Using Quantum ESPRESSO with rev-vdW-DF2, we change the biaxial strain in the (0001) plane for BN (P-6m2) until its effective electron mass lies within 0.01 mₑ of 0.80 mₑ. Only -4.5, -3, -1.5 and 0 % are available as settings for the runs.

Starting point: 0 %, giving 0.83 mₑ. Since the first run, at an extreme setting, came out too high, the search can only move in one direction. -3 % is next and yields 0.76 mₑ. From a straight line through the last two points, the target lies at about -1.3 %. At -1.5 %, the nearest available setting, the run gives 0.80 mₑ. The result is close enough to 0.80 mₑ, and the search ends here.